The volume per atom of Sb2Te2Se (R-3m) should come to 29.43 Å³, within 0.03 Å³. Calculations in SIESTA with LDA show at which biaxial strain in the (0001) plane this happens. Runs are possible only at -0.75, 0, +0.75 and +1.5 %.

At 0 %, the first result is 29.23 Å³.

Because stretching a crystal usually gives it more volume, a value that is too low calls for a step toward +0.75 %. That run yields 29.43 Å³. The result is close enough to the target of 29.43 Å³. The search stops here.